Which pressure brings W2MoS9 (Cmmm) to the target lattice parameter b?

Here we search for the pressure at which the lattice parameter b of W2MoS9 (Cmmm) equals 15.5412 Å to within 0.0100 Å, using GFN1-xTB in tblite. The settings we can compute are limited to 0, 1, 2, 3 and 4 GPa.

The first run, at 0 GPa, gives 15.6528 Å.

With the value too high at this point, the physics helps: pressure usually shortens the lattice parameters. Following that, the next setting is 1 GPa, which gave 15.5752 Å.

The last step helped but did not go far enough, so we move on to 2 GPa. The result there is 15.5019 Å.

This one does not resolve. The target, 15.5412 Å, falls between the results for the neighbouring settings 1 GPa and 2 GPa, and both are outside the tolerance. 1 GPa is the closer of the two, giving 15.5752 Å. A straight-line estimate places the target at about 1.5 GPa.